## Workflow record: band gap of MgSiO3 (C2/c) controlled by biaxial strain in the (001) plane

For MgSiO3 (C2/c), the biaxial strain in the (001) plane was sought at which the band gap equalled 4.516 eV to within 0.005 eV. The runs used PBE in VASP 6.6.1. Runs were possible only at the following settings: -0.75, 0, +0.75 and +1.5 %.

The search began at 0 %, which gave 4.546 eV. The result was too high. With only one point, the direction was unknown, so −0.75 % was tried next, and it gave 4.580 eV. A straight line through the last two runs reached the target at about +0.66 %. The nearest setting available was +0.75 %, which gave 4.514 eV. The tolerance was met at this point, and the search ended.